Matching a target formation energy within crystals that contain lanthanum

Using PBE in Quantum ESPRESSO, the formation energy was computed candidate by candidate to find, among 14 crystals that contain lanthanum, one at -3.479 eV/atom within 0.100 eV/atom. Values of the volume per atom from earlier calculations were available for all candidates and are given below.

```
candidate           volume per atom (Å³)
La4Y2O9 (C2/m)                    15.782
RbLaMn4As4 (C2/m)                 21.401
La2ZnAu (P4/mmm)                  26.878
LaYSc2O6 (R32)                    13.116
LaAlGe (I4_1md)                   23.666
LaScCu2O4 (C2/m)                  15.640
LaLuSO2 (P3m1)                    21.748
LaAlGaAu3 (P2/m)                  20.368
CaLa4HgSe8 (I-4)                  26.853
RbSrLaMoO6 (F-43m)                16.006
LaYCu2O4 (C2/m)                   16.973
LaAgSeO (P3m1)                    23.985
RbLaIrO4 (I4mm)                   14.530
La3In (Fm-3m)                     32.956
```

Earlier results for crystals that contain lanthanum showed that those with a larger volume per atom mostly had a higher formation energy. This trend guided the choice of candidates. The search started with La2ZnAu and obtained -0.546 eV/atom. The result exceeded the target, so a candidate with a smaller volume per atom was calculated next. For RbLaIrO4, with 14.530 Å³, the result was -1.714 eV/atom. Since the value exceeded the target, the next candidate was chosen with a smaller volume per atom. The calculation for LaYSc2O6 (13.116 Å³) yielded -3.457 eV/atom. The search among crystals ended here, as this candidate matched the target within the tolerance.